## Finding the share of O replaced by N at which Ga2O3 (C2/m) reaches a given gap between filled and empty levels

At what share of O replaced by N does the gap between filled and empty levels of Ga2O3 (C2/m) reach 1.834 eV, within 0.100 eV? To be settled by HSE06@PBE calculations in GPAW 26.7.0. Before these runs the structures were relaxed with a different method, PBEsol. Possible settings for the runs: 0, 5.56, 8.33 and 16.67 % only.

At 5.56 % the result is 3.177 eV. Too high so far, and one run does not show which way to move. Second run at 16.67 %: 1.835 eV. That meets the target of 1.834 eV within tolerance. No further runs needed.